# A crystal with the wanted work function, picked from films with (111) faces

Looking for a work function of 4.11 eV within 0.05 eV among 12 films with (111) faces, calculating one candidate at a time with PBE in Quantum ESPRESSO.

Earlier calculations give the mean nearest-neighbour distance for all candidates, collected in this table.

```
candidate       crystal structure                     film  mean nearest-neighbour distance (Å)
Al3Sb2(111)                     –  12 Å, Sb at the surface                               2.8582
Co(111)                       fcc                    6.1 Å                               2.4605
Zr2Cd3Ir3(111)                  –   9 Å, Cd at the surface                               2.6874
LaPb3(111)             Cu3Au type                   11.5 Å                               3.3989
Ni2Ir4P3(111)                   –  10 Å, Ni at the surface                               2.3655
Ta(111)                       bcc                    9.6 Å                               2.7271
Zr3Al(111)             Cu3Au type                    5.1 Å                               2.9309
Fe3Pt(111)             Cu3Au type                    4.3 Å                               2.6047
ZrIr3(111)             Cu3Au type                   13.8 Å                               2.7668
Nb2Rh3Ir3(111)                  –   9 Å, Rh at the surface                               2.6376
Au(111)                       bcc                   16.2 Å                               2.7952
In5Au2(111)                     –   8 Å, Au at the surface                               2.9966
```

For films with (111) faces, past results show mean nearest-neighbour distance and work function mostly moving in opposite directions: a larger mean nearest-neighbour distance, a smaller work function. That steers the search.

1. Co(111) goes first and gives 5.03 eV.
2. The last result is above the target, so the search moves to a larger mean nearest-neighbour distance. Zr3Al(111), with 2.9309 Å, gives 3.97 eV.
3. From a straight line through the last two results, we'd want a mean nearest-neighbour distance near 2.8688 Å. Al3Sb2(111) comes nearest (2.8582 Å) and gives 4.09 eV.

Good enough. Al3Sb2(111) comes out at 4.09 eV, so we stop here after three runs.